We look for the pressure that gives SiGe2Pb (P3m1) a lattice parameter c of 6.8935 Å, within 0.0100 Å. Each run is a PBE calculation in VASP. Runs were possible at a fixed set of settings only. These were 0, 1.5, 3, 4.5 and 6 GPa.

We start at 0 GPa. The result is 7.0907 Å.

The search tries 3 GPa next and gets 6.9765 Å. The reason for this choice is simple. The value was too high, and pressure usually shortens the lattice parameters.

A linear estimate from the last two results points to about 5.2 GPa. We run the closest setting, 4.5 GPa, and get 6.9296 Å.

A linear estimate puts the target at roughly 5.7 GPa. We try 6 GPa, the nearest setting, and get 6.8883 Å.

That is within the tolerance, and the search ends.